### The pressure required for a chosen change in volume per atom in Sc2ZnSi (P4/mmm)

Find the pressure for which the change in volume per atom of Sc2ZnSi (P4/mmm) is -5.9 %, to within 0.2 %. The change in volume per atom comes from PBEsol calculations in GPAW 26.7.0. The available settings are 1.5, 3, 4.5 and 6 GPa. There are no runs at any other setting.

We start at 1.5 GPa. That gives -1.6 %. We started at one end of the settings and landed too high. So the search continues on the only side left, with 4.5 GPa, giving -4.5 %. On a straight line through the last two results, the target sits at about 5.9 GPa. At 6 GPa, the nearest setting, we get -5.8 %. That meets the target of -5.9 % within the tolerance, which ends the search.